To find the biaxial strain in the (001) plane that brings the volume per atom of Ti2W5 (Fmmm) to 15.85 Å³ (within 0.02 Å³), I ran a series of PET-OMat-S calculations with UPET. The settings available are -2.25, -1.5, -0.75 and 0 %. No other values can be run.

The run at 0 % is the starting point, and it yields 16.20 Å³.

The value so far is too high. Since stretching a crystal usually gives it more volume, the next setting to try is -0.75 %, and that gives 16.09 Å³.

The linear estimate through the last two runs is about -2.39 %. Running the nearest setting, -2.25 %, gives 15.84 Å³.

That meets the target within the tolerance, and the search ends here.